The question considered here is which of 9 films that contain tungsten has a surface energy of 2.297 J/m², within 0.100 J/m². The surface energy is calculated for one candidate at a time with PBEsol in the unnamed plane-wave code. Listed below is the mean nearest-neighbour distance of each candidate, as found in earlier calculations.

```
candidate,crystal structure,film,mean nearest-neighbour distance (Å)
Ta2WCN2(010),Amm2,17.5 Å,2.1693
TiWC2(11-20),P-6m2,3.6 Å,2.0249
WMoC(11-20),P3m1,7.6 Å,2.0596
NbWCN(11-20),P3m1,8.7 Å,2.1114
CaWO4(101),I4_1/a,4.7 Å,1.8528
TiWO5(100),Pmn2_1,7.6 Å,1.7779
Nb2VWO8(010),Cmm2,10.2 Å,1.9316
MnW(010),Cmm2,4.2 Å,2.4584
V4W3(001),I4/mmm,10.6 Å,2.5583
```

The choice follows a trend seen in earlier results for films that contain tungsten, in which a larger mean nearest-neighbour distance mostly goes with a higher surface energy.

For Ta2WCN2(010), the first candidate, the calculation yields 3.569 J/m².

This is too high, so a crystal with a smaller mean nearest-neighbour distance is taken next: Nb2VWO8(010), whose mean nearest-neighbour distance is 1.9316 Å. It gives 1.027 J/m².

The last two results, joined by a straight line, suggest a mean nearest-neighbour distance of about 2.0504 Å. Among the candidates not yet calculated, WMoC(11-20) (2.0596 Å) is closest. It gives 3.522 J/m².

On a linear estimate from the two most recent results, the target corresponds to a mean nearest-neighbour distance near 1.9968 Å. The closest remaining candidate is TiWC2(11-20), at 2.0249 Å. Its result is 2.269 J/m².

For TiWC2(11-20) the result, 2.269 J/m², is within the required tolerance. The search is complete after four runs.